# Crystals that contain lead with a specified band gap

Target: band gap = 0.44 eV ± 0.10 eV. Candidates: 11 crystals that contain lead. Method: PW91 in GPAW, one candidate per run. Structures: relaxed with PBE prior to these calculations.

The following table gives the known mean atomic mass of all candidates.

```
candidate	structure	mean atomic mass (u)
In2PbO4	Cc	72
SrHf2PbO6	I4mm	75
Ga2PbO4	Ama2	59
PbSe	rock salt	143
BaCa2PbO	P4/mmm	88
Cd5PbSe6	P3m1	104
ZrTiPb2O6	P4mm	65
ZrTiPb2O6	Pmm2	65
TiSnPb2O6	P4mm	68
HfTi2Pb3O9	P-3m1	69
LaPb2BiO6	P4/mmm	86
```

For crystals that contain lead, earlier results indicate that the band gap is mostly smaller where the mean atomic mass is higher. The search uses this as a guide.

Starting with Ga2PbO4, the calculated band gap is 3.46 eV.

Too high. Next: Cd5PbSe6, with a higher mean atomic mass (104 u). Result: 0.77 eV.

Since the value lies above the target, PbSe is chosen for its higher mean atomic mass of 143 u. It yields 0.40 eV.

This is the crystal sought. The search is complete after three runs.